### Finding the share of P replaced by N that gives Al4AsP3 (Amm2) a desired volume per atom

Calculations with PBEsol in VASP are used to determine the share of P replaced by N at which Al4AsP3 (Amm2) reaches a volume per atom of 21.213 Å³, allowing a deviation of 0.400 Å³. Calculations are available only at 0, 33.3, 66.7 and 100 %, so the answer can be given only in terms of these settings.

At 33.3 %, the initial run produces 18.015 Å³. The result falls short of the target, and because one run gives no indication of direction, a second run at 66.7 % is needed. It returns 15.152 Å³. This moved the value away from the target, and the search therefore turns to the other side, at 0 %, which yields 21.056 Å³. The result is thus within the tolerance, which concludes the search after three runs.